### Search over share of In replaced by Al for a given mean nearest-neighbour distance of GaIn3AsP3 (Cm)

Aim: find the share of In replaced by Al at which the mean nearest-neighbour distance of GaIn3AsP3 (Cm) reaches 2.4152 Å, within 0.0030 Å. Calculations with PBEsol in the unnamed plane-wave code answer this. The choice of setting is limited to 0, 33.3, 50, 83.3 and 100 %.

First run at 83.3 %. Result: 2.3840 Å. The result lies below the target. A second run at 100 % is needed to find the direction. It gives 2.3748 Å. Drawing a straight line through the last two results points to about 27 %. The next run is at 33.3 %, the nearest possible. It gives 2.4208 Å. The results at 33.3 % and 83.3 % bracket the target. So 50 % is next. Result: 2.4059 Å. The target 2.4152 Å falls between two neighbouring settings, 33.3 % and 50 %. Neither result is within the tolerance. The search stops here. The nearest result comes from 33.3 % and is 2.4208 Å. Interpolating linearly, the target would be reached at about 40 %.